We want the biaxial strain in the (0001) plane at which Ti2CN (R-3m) has a mean nearest-neighbour distance of 2.1496 Å, give or take 0.0020 Å. To find it we run r2SCAN calculations with VASP. We're limited here, because the only settings available for a run are 0, +1, +2 and +3 %.

Beginning at 0 %, the result is 2.1390 Å.

What we have so far is too low. Physics helps here: stretching a crystal usually moves its atoms apart. Following that, the next setting is +2 %, and it gives 2.1610 Å.

A straight line through the last two runs reaches the target at about +1.0 %. The nearest setting we can use is +1 %, and it gives 2.1499 Å.

This lands close enough to 2.1496 Å, so we are done after three runs.

The following table lists each of these runs, from the first one to the last.

```json
[
  {"strain (%)": 0, "mean nearest-neighbour distance (Å)": 2.1390},
  {"strain (%)": 2, "mean nearest-neighbour distance (Å)": 2.1610},
  {"strain (%)": 1, "mean nearest-neighbour distance (Å)": 2.1499}
]
```